# Matching a set mean nearest-neighbour distance within crystals of three elements

Among 14 crystals of three elements, one with a mean nearest-neighbour distance within 0.0500 Å of 1.6079 Å is sought. Calculations with rev-vdW-DF2 in VASP are run for one candidate at a time. Already available for all candidates is the mean atomic mass, given in this table.

```
candidate        mean atomic mass (u)
Sn2Bi2Te5 (R3m)                143.71
PdPtSe2 (R3m)                  114.86
InAgAu2 (Pmm2)                 154.16
Sn4Se3S (Pm)                    92.98
Ge4Se3S (Pm)                    69.94
VS6N2 (R3)                      30.15
W2SeS3 (P3m1)                   90.47
WSiC2 (P3m1)                    58.99
NbSiC2 (P3m1)                   36.25
GeSnTe2 (P4mm)                 111.63
AlB2N3 (P-3m1)                  15.10
Pt2Se3S (Cm)                   109.86
ZnSiN2 (P-6m2)                  30.37
GaAlN2 (R3m)                    31.18
```

Guided by earlier results for crystals of three elements, the search assumes that a higher mean atomic mass mostly means a larger mean nearest-neighbour distance.

The first candidate is Sn4Se3S, and its mean nearest-neighbour distance comes out as 2.7397 Å.

The result exceeds the target. Moving to a lower mean atomic mass, the next candidate is AlB2N3 (15.10 u), which gives 1.5950 Å.

This is the crystal that was looked for, so the search ends here.